Which of 11 crystals of space group R-3m that contain nitrogen has a Debye temperature of 489.45 K, within 10.00 K? The Debye temperature is calculated with MACE-MPA-0 in MACE 0.3.16, one candidate at a time.

Known values of the volume per atom, from earlier calculations, are listed for each candidate below.

| candidate | volume per atom (Å³) |
|---|---|
| ZrHf2Ti2N5 | 10.974 |
| Y2AlGa2N5 | 11.370 |
| MgAl2N2 | 11.242 |
| Sc4InN5 | 11.807 |
| YSc2InN4 | 12.736 |
| YSc2AlN4 | 11.562 |
| Y2In3N5 | 13.773 |
| YInN2 | 13.883 |
| YSc2GaN4 | 11.823 |
| Ga2In3N5 | 11.677 |
| NbAlN2 | 9.744 |

Earlier results for crystals of space group R-3m that contain nitrogen show that those with a larger volume per atom mostly have a lower Debye temperature. This guides the choice of the next candidate.

The first calculation, for ZrHf2Ti2N5, gives 566.53 K.

Too high. The search moves to a larger volume per atom and takes Ga2In3N5 (11.677 Å³). Its result is 490.49 K.

That settles it: this is the crystal that was looked for.